Search over biaxial strain in the (0001) plane for Zn3Cd3Se2S4 (P3m1), target density 4.96 g/cm³ within 0.01 g/cm³, using Stillinger-Weber in LAMMPS. The settings are limited to -3, -2, -1 and 0 %.

Start at 0 %, giving 4.89 g/cm³. So far the value is too low. It is known that stretching a crystal usually lowers its density, so the next run uses −2 % and gives 5.03 g/cm³. The last two points, joined by a straight line, give about −1.0 %. Closest available is −1 %, giving 4.96 g/cm³. The target of 4.96 g/cm³ is met within tolerance, so the search stops here.